Here's the question. At what strain along [110] under uniaxial stress does the uniaxial stress of CsTlBr3 (cubic perovskite) reach 0.37 GPa, within 0.05 GPa? We answer it with PBE calculations in VASP. Runs are possible at -3, -1.5, +1.5 and +3 %. That's the full list.

At −1.5 %, the result is −0.25 GPa. That's our starting point.

Right now we are too low. Here is the physics: more stretching needs more tensile stress. That points to +3 %. The result is 0.46 GPa.

So the target lies between the results at −1.5 % and +3 %. We pick +1.5 %, which sits between them. It gives 0.23 GPa.

Between +1.5 % and +3 % there is nothing else to try. The target 0.37 GPa lies between them, yet both results miss the tolerance. We report +3 %, with 0.46 GPa, as the closest. A straight line between the two suggests +2.4 %.